To find the share of Ga replaced by Al at which GaInAsP (P3m1) has a lattice parameter c of 6.8358 Å (within 0.0020 Å), I did a series of PBE runs with the unnamed plane-wave code. The calculations can only be run at 0, 33.3, 66.7 and 100 %.

A first calculation at 100 % came out at 6.8044 Å.

The first run used a setting at one end of the range, and its result was too low. That leaves only the settings on one side, so I tried 66.7 % next, which gave 6.8137 Å.

That step went the right way but not far enough, so I went further, to 0 %, which gave 6.8367 Å.

That falls within the tolerance, so no further runs were needed.

Exactly 6.8358 Å would, by interpolation between the runs, correspond to about 2.6 %.